This search looks for a crystal with a transverse speed of sound of 2.924 km/s, within 0.070 km/s, among 13 crystals that contain gallium. Each candidate is calculated separately with SevenNet-0 as implemented in SevenNet 0.13.0. Earlier calculations give the following values of mean nearest-neighbour distance for the candidates.

\begin{tabular}{lrr}
\hline
candidate & structure & mean nearest-neighbour distance (Å) \\
\hline
GaIn7N8 & Pmm2 & 2.1327 \\
AlGa5Sb5P & Cm & 2.5860 \\
AlGaPt10P2 & Pmmm & 2.5447 \\
ScZnGaO4 & Imma & 2.0335 \\
GaInO3 & R3c & 1.9922 \\
VGaO3 & R-3 & 1.9541 \\
AlGa2InSb4 & R3m & 2.7155 \\
Sc2GaInS6 & R3 & 2.5165 \\
Ga2Cu2Se3S & I4/mmm & 2.5919 \\
ScGaAu2O4 & P-3m1 & 2.0733 \\
Ga2GeSe & I-42d & 2.4917 \\
ScGaAu2S4 & P-3m1 & 2.3788 \\
Y2Al2GaInN6 & P1 & 2.0025 \\
\hline
\end{tabular}

Among crystals that contain gallium, a larger mean nearest-neighbour distance has in earlier results mostly gone with a lower transverse speed of sound, and the choice is made accordingly.

The first candidate is ScGaAu2S4, with a calculated transverse speed of sound of 1.785 km/s. With the value too low, the next choice is GaInO3, whose mean nearest-neighbour distance of 1.9922 Å is smaller. The calculation gives 2.972 km/s. The result agrees with the target of 2.924 km/s within the tolerance, and this crystal is therefore the one that was sought.